### Finding the biaxial strain in the (001) plane at which HfTiVN3 (I4mm) reaches a target volume per atom

Goal: find the biaxial strain in the (001) plane that gives HfTiVN3 (I4mm) a volume per atom of 10.530 Å³, to within 0.030 Å³. Method: MACE-MPA-0 in MACE. Only -2.4, -1.2, 0, +1.2 and +2.4 % can be used as settings.

First run: 0 %. Result: 10.245 Å³. So far the value is too low. Physics helps here: stretching a crystal usually gives it more volume. The next run therefore uses +2.4 % and gives 10.549 Å³. The tolerance is met, and no further run is needed.